Selecting from crystals of space group I4/m by minimum direct gap

Which of 9 crystals of space group I4/m reaches a minimum direct gap of 1.10 eV, within 0.09 eV? We answer this with revPBE in GPAW, calculating one candidate at a time. A prior relaxation with PBE provides the crystal structures for these calculations.

The table below lists the mean atomic mass of each candidate, which is already known.

| candidate | mean atomic mass (u) |
|---|---|
| Sr2HfPbO6 | 66 |
| Sr2ScNbO6 | 41 |
| Ca2ScNbO6 | 31 |
| Ga2Te5 | 111 |
| B2Te5 | 94 |
| Sr2HfTiO6 | 50 |
| Tl2Te5 | 150 |
| In2Te5 | 124 |
| Sr2HfSnO6 | 57 |

Among crystals of space group I4/m, a higher mean atomic mass mostly goes with a smaller minimum direct gap, according to earlier results. The search uses this to pick candidates.

The search begins with Sr2HfTiO6, which gives 2.74 eV. That is too high, so the next candidate has a higher mean atomic mass: Ga2Te5, at 111 u. It gives 1.11 eV. This meets the target: Ga2Te5 gives 1.11 eV.